### A screen of crystals that contain lead by formation energy

The aim is to find, among 11 crystals that contain lead, a crystal whose formation energy is -0.4830 eV/atom to within 0.1000 eV/atom. Candidates were calculated one after another using PBEsol in VASP. The table below lists the mean atomic mass of each candidate, which is already known.

```
candidate,structure,mean atomic mass (u)
ZnPb3,Cu3Au type,171.74
Y2TiPbO6,R32,52.89
Ta3Nb3Pb2,R32,154.50
Cu3Pb,Pmmn,99.46
LaCoPb2,Cmcm,153.06
CaTi2PbO6,R3m,43.90
Pb8Se5S3,P2/m,134.29
Zr2Pb2Te3Se3,Amm2,121.66
CaPbO3,cubic perovskite,59.05
LaRhPb3,I4mm,172.68
Sn4PbS5,I4/mmm,84.23
```

Earlier results for crystals that contain lead show that those with a higher mean atomic mass mostly have a higher formation energy. This tendency guides the choice of the next candidate.

1. For Y2TiPbO6, the first candidate, the calculated formation energy is -2.7536 eV/atom.
2. As the result falls short of the target, the search moves to a higher mean atomic mass. The next candidate, LaCoPb2 (153.06 u), yields -0.2318 eV/atom.
3. Linear estimate from the last two points: target at a mean atomic mass of about 143.08 u. Closest remaining candidate: Pb8Se5S3, at 134.29 u. Result: -0.5379 eV/atom.

This crystal meets the target within the tolerance and is the one sought.